This search fixes the biaxial strain in the (10-10) plane for which SiGe (P-6m2) reaches a maximum zone-centre phonon frequency without LO shift of 483 cm⁻¹, give or take 2 cm⁻¹. Calculations: PET-MAD-S 1.6, UPET. We can run the calculations only at -1.5, -0.75, 0, +0.75 and +1.5 %.

At 0 % the calculation returns 467 cm⁻¹.
Too low so far, and the direction is unclear from a single run. We add a run at -0.75 %: 474 cm⁻¹.
The linear estimate from the last two runs points to -1.71 %. We run at -1.5 %, the closest setting we have, and get 482 cm⁻¹.
That is within the tolerance. The search takes three runs in total.